Using PBEsol in Quantum ESPRESSO, we search for the strain along [010] under uniaxial stress at which the minimum direct gap of TiO2 (C2/m) equals 2.94 eV to within 0.01 eV. In answering this, we are restricted to the settings at which a run can be made, namely -1.5, -0.75, 0, +0.75 and +1.5 %.

Our first run is made at 0 % and returns 2.98 eV.
We are above the target and need a second point to see which way to go. At -1.5 % the calculation gives 3.03 eV.
The straight line through the two most recent runs crosses the target at about +1.20 %. Taking the closest available setting, +1.5 %, we find 2.94 eV.
The result therefore lies close enough to the target of 2.94 eV, and we stop after three runs.